This part of the work searches over strain along [010] under uniaxial stress for ZrTiO4 (P2_1) until its band gap matches 2.61 eV to within 0.01 eV, using LDA calculations in VASP 6.6.1. The available settings are -3, -1.5, 0, +1.5 and +3 %, and nothing in between can be run.

First up is the run at +1.5 %, which gives 2.52 eV.

That is too low, and one run doesn't tell us which way to go, so we tried 0 % next. It gives 2.55 eV.

Drawing a straight line through the last two results puts the target near -3.0 %. We ran the closest available setting, -3 %, and got 2.61 eV.

That result falls inside the tolerance, which completes the search.